The question was at which strain along [0001] under uniaxial stress the band gap of Mg2SeS (P3m1) would come to 2.39 eV, with a tolerance of 0.01 eV. Calculations with LDA in PySCF 2.15.1 were used to answer it. All structures used here had first been relaxed with PBEsol. Only the settings -1, 0, +1 and +2 % were accessible to the calculations.

Starting at +2 %, the calculation returned 2.33 eV. The first result, obtained at the end of the available range, was too low. Only one direction was left to search, and 0 % was tried next. It gave 2.45 eV. A linear estimate from the last two runs put the target at about +1.0 %, so we ran at +1 %, the closest setting available. It gave 2.39 eV. With this result inside the tolerance, the search was complete after three runs.

All runs made so far are collected in the following table in the order they were carried out.

| strain (%) | band gap (eV) |
|---|---|
| 2 | 2.33 |
| 0 | 2.45 |
| 1 | 2.39 |